Setting the density of LiBiS2 (P4/mmm) by varying the biaxial strain in the (001) plane

To find out at which biaxial strain in the (001) plane the density of LiBiS2 (P4/mmm) equals 5.16 g/cm³ to within 0.01 g/cm³, a series of PBEsol calculations was run in CP2K 2026.2. Only the settings 0, +0.75, +1.5 and +2.25 % were available for the runs.

The search begins at 0 %, where the result is 5.37 g/cm³. Physics gives a clear hint here: stretching a crystal usually lowers its density. With the value too high, the next setting to try was +1.5 %, and it produced 5.22 g/cm³. A straight line through the last two runs reaches the target at about +2.10 %, so the next run was made at the nearest available setting, +2.25 %, which gives 5.16 g/cm³. This is close enough to the target of 5.16 g/cm³, so the search ended after three runs.